At which biaxial strain in the (100) plane does SiO2 (rutile) have a density of 4.223 g/cm³, to within 0.005 g/cm³? Calculations with r2SCAN in the unnamed code are used to answer this. For now, the runs are limited to the settings -1, -0.5, 0, +0.5 and +1 %.

A first run at 0 % comes out at 4.269 g/cm³. The value so far is too high. Because stretching a crystal usually lowers its density, the next run uses +0.5 %, which gives 4.245 g/cm³. From the last two runs, a straight line puts the target at about +0.96 %. Closest to that is +1 %, with a result of 4.220 g/cm³. This lies within the tolerance, so the search ends here.